## Thickness of a film with (110) faces and the surface energy of AlN (rock salt)

PBE calculations in Quantum ESPRESSO locate the thickness of a film with (110) faces that gives AlN (rock salt) a surface energy of 3.152 J/m², within 0.004 J/m². The available runs cover 4.3, 7.2, 10.1 and 12.9 Å and no settings in between.

Starting at 7.2 Å, the result is 3.209 J/m².

That is too high, and one run does not show which way to go, so the second run uses 10.1 Å. It gives 3.154 J/m².

The result lies within the tolerance, which ends the search after two runs.